The goal is a Debye temperature of 388 K, within 20 K. We test 11 crystals of space group I4mm one by one, using PET-OMAD-S in UPET 0.3.1. The volume per atom of the candidates, from earlier calculations, is listed below.

| candidate | volume per atom (Å³) |
|---|---|
| K4Li4Se3S | 23.090 |
| SrCuGe3 | 19.535 |
| Sr4H4BrCl3 | 19.310 |
| Zr2NbCN2 | 11.626 |
| BaGa3Pt | 21.363 |
| K3NaMg4Sb4 | 30.176 |
| AlIn6As2P5 | 20.843 |
| Zr2Hf2TiN5 | 11.190 |
| Zr3Hf3WN7 | 11.332 |
| Nb2VCN2 | 10.124 |
| Ti2NbCN2 | 9.949 |

For crystals of space group I4mm, volume per atom and Debye temperature mostly move in opposite directions in earlier results. A larger volume per atom therefore suggests a lower Debye temperature.

A first calculation, for SrCuGe3, gives 254 K. Since the value is too low, we try Zr2NbCN2. Its volume per atom of 11.626 Å³ is smaller. The result is 644 K. Since the value is too high, we try Sr4H4BrCl3. Its volume per atom of 19.310 Å³ is larger. The result is 308 K. The search found no matching crystal. Judging by the results and the guiding rule, the wanted volume per atom lies between 11.626 Å³ and 19.310 Å³. The untried candidates all fall outside these limits. Of the computed crystals, Sr4H4BrCl3 came nearest, at 308 K.